Among 11 crystals that contain iron, I looked for a maximum zone-centre phonon frequency without LO shift of 657.71 cm⁻¹ to within 4.00 cm⁻¹, calculating one candidate at a time with r2SCAN in VASP.

For each candidate, the volume per atom is known from earlier calculations. Here are the values.

```
candidate    structure  volume per atom (Å³)
TaAlFe2        Heusler                12.618
Fe2CoSn          F-43m                13.326
FeSi         CsCl type                10.152
FePd            P4/mmm                13.703
FeRu2Bi        Heusler                15.821
HfInFeCo         F-43m                14.703
NbFe3            Fm-3m                13.033
FeNi            P4/mmm                11.157
Fe3Sn            Fm-3m                13.718
MnAlFe2        Heusler                12.406
FeN        zinc blende                 9.317
```

To pick the next candidate, I leaned on a pattern seen in earlier results for crystals that contain iron: where the volume per atom is larger, the maximum zone-centre phonon frequency without LO shift is mostly lower.

First up is FeRu2Bi, with a maximum zone-centre phonon frequency without LO shift of 177.78 cm⁻¹. Since the value is too low, I chose FeN, with a volume per atom of 9.317 Å³, which is smaller. The result is 659.30 cm⁻¹. The result for FeN is 659.30 cm⁻¹, close enough to 657.71 cm⁻¹, after two runs in total.